Sought among 12 crystals that contain yttrium: a band gap of 1.23 eV, within 0.10 eV. Candidates are calculated one at a time with LDA in ABINIT 10.8.3. Crystal structures relaxed with r2SCAN before these calculations.

Candidates and their known mean atomic mass:

```
candidate	mean atomic mass (u)
YTaO4 (Cmmm)	56
YBi (CsCl type)	149
YSb (CsCl type)	105
YSc2AlN4 (Cm)	33
YF3 (Fm-3m)	36
YAlIn2N4 (Pmm2)	50
YInN2 (P3m1)	58
YSb (NiAs type)	105
YIn5N6 (P-3m1)	62
Y3InP2N2 (P4/mmm)	59
YTaO4 (I-4m2)	56
YIn4N5 (I4/m)	62
```

Previous results for crystals that contain yttrium mostly pair a higher mean atomic mass with a smaller band gap, and candidates are chosen accordingly.

Starting with YTaO4 (I-4m2): band gap 2.50 eV. The value is above the target, so the next candidate has a higher mean atomic mass. This is YIn5N6 (62 u), which gives 0.38 eV. Since the result falls short, the next pick has a lower mean atomic mass: YInN2 at 58 u, yielding 1.24 eV. This crystal is the one looked for, and the search ends here.